**Search over pressure for a target Fermi velocity in LiPtRhBi (F-43m)**

Task for LiPtRhBi (F-43m): tune the pressure until the Fermi velocity hits 2.933 ×10⁵ m/s, within 0.010 ×10⁵ m/s. All runs use WC in FLEUR MaX-R8.1. Before these calculations, another method, PBEsol, relaxes the crystal structures. We can run the calculations only at 0, 3, 6 and 9 GPa.

We begin with 0 GPa, which yields 2.837 ×10⁵ m/s.

The first run uses a setting at the edge of the range and falls short. With settings left on one side only, the search moves to 3 GPa, which yields 2.929 ×10⁵ m/s.

The value is close enough to 2.933 ×10⁵ m/s, so the search closes after two runs.